## B2PN (P3m1): solving for the share of P replaced by As that yields a given volume per atom

The question here is at which share of P replaced by As the volume per atom of B2PN (P3m1) reaches 9.4 Å³, within 0.1 Å³. We answer it with GFN1-xTB calculations in tblite. Calculations are possible at 0, 33.3, 66.7 and 100 %, and at no other settings.

Running at 0 % first, we obtain 9.0 Å³. With the first run at the end of the range already too low, every remaining candidate lies on one side. The workflow picks 66.7 % and obtains 9.5 Å³. Since the value is within the tolerance, the workflow stops at this point.